The question is at which biaxial strain in the (110) plane the minimum direct gap of MgO (rock salt) reaches 6.7 eV, within 0.1 eV. We answer it with G0W0@PBEsol calculations in VASP. Before these calculations, all structures were relaxed with PBEsol. In this protocol, the allowed settings are fixed to -1, 0, +1 and +2 %. Intermediate settings cannot be run.

We begin with 0 %, which yields 7.2 eV.

That is too high. With one run we cannot tell which way to go, so a second run is made at +2 %. It gives 6.7 eV. Since this value is within the tolerance, we stop here, after two runs.